The aim is a volume per atom of 8.96 Å³ for MnO2 (P4_2nm), within 0.02 Å³. The pressure required is searched for with PBE in the unnamed plane-wave code. Calculations are available for 0, 4, 8 and 12 GPa only.

Starting at 0 GPa, a value of 9.39 Å³ is obtained.

It is known that pressure lowers the volume per atom. As the current value is too high, 8 GPa is run next and gives 9.08 Å³.

From the last two runs, a straight line suggests about 11.1 GPa. The closest setting available is 12 GPa, which yields 8.95 Å³.

With this, the tolerance is satisfied. In total, three runs were made.

The table below gives every run in the order performed.

| pressure (GPa) | volume per atom (Å³) |
|---|---|
| 0 | 9.39 |
| 8 | 9.08 |
| 12 | 8.95 |